**A search over share of Sc replaced by Sb for a chosen lattice parameter a of Sc2Te3 (single layer)**

This search concerned the share of Sc replaced by Sb needed for Sc2Te3 (single layer) to reach a lattice parameter a of 4.231 Å, within 0.010 Å. The lattice parameter a was calculated with PBE, using VASP. The calculations were restricted to the settings 0, 25, 62.5, 75 and 100 %, and no other values were accessible.

The first value obtained, at 100 %, was 4.310 Å. At the outermost setting the value was too high. This left the settings on one side only, and of these 62.5 % was taken next. It gave 4.255 Å.

The change had been in the right direction but too small, so 25 % was tried next and gave 4.194 Å. For 25 % and 62.5 %, two neighbouring settings, the results enclosed the target of 4.231 Å without either coming within the tolerance. I therefore recorded 62.5 % as the closest, with 4.255 Å. Along a straight line between the two results, the target was reached at about 48 %.